A search was made for the pressure at which the lattice parameter c of InCo4Bi (P-6m2) equals 5.19 Å to within 0.01 Å, using PET-OMat-S as implemented in UPET. Calculations are available only at 0, 3, 6 and 12 GPa, so the search is confined to these settings.

The search begins at 0 GPa, where the value is 5.28 Å.

Because pressure usually shortens the lattice parameters, a result that is too high points to the side of the range where 6 GPa lies, and the run at that setting gave 5.19 Å. This is close enough to the target of 5.19 Å, and the search ended after two runs.